Finding the biaxial strain in the (111) plane that gives Zn3BeTe4 (P-43m) the wanted mean nearest-neighbour distance

The question addressed here is at which biaxial strain in the (111) plane the mean nearest-neighbour distance of Zn3BeTe4 (P-43m) reaches 2.548 Å, within 0.001 Å, and calculations with the unnamed code at the r2SCAN level are used to answer it. Only the settings -0.75, 0, +0.75 and +1.5 % are accessible to the calculations, which restricts the comparison to these points.

Starting at +1.5 %, one obtains 2.554 Å. The result so far was too high, and since stretching a crystal usually moves its atoms apart, the next run used +0.75 %, which gave 2.549 Å. As this result falls within the tolerance around the target of 2.548 Å, the search stopped at this point.